### Volume per atom of Pb2TeSe (P4/mmm) and the pressure required for a given value

Which pressure gives Pb2TeSe (P4/mmm) a volume per atom of 31.43 Å³, to a tolerance of 0.10 Å³? Runs with CHGNet 0.3.0 in the chgnet package settle the question. Runs can be performed only at 0, 1, 2 and 3 GPa.

A first run at 0 GPa gives 32.84 Å³. It is known that pressure lowers the volume per atom. With the current value too high, the appropriate next setting is therefore 2 GPa, giving 31.13 Å³. The target falls between the results at 0 GPa and 2 GPa. The setting 1 GPa lies between them, and there the result is 31.79 Å³. The search ends without a setting within the tolerance. Neighbouring settings 1 GPa and 2 GPa give results on either side of 31.43 Å³. Of these, 2 GPa is closer, with 31.13 Å³. Interpolating linearly places the target at about 1.5 GPa.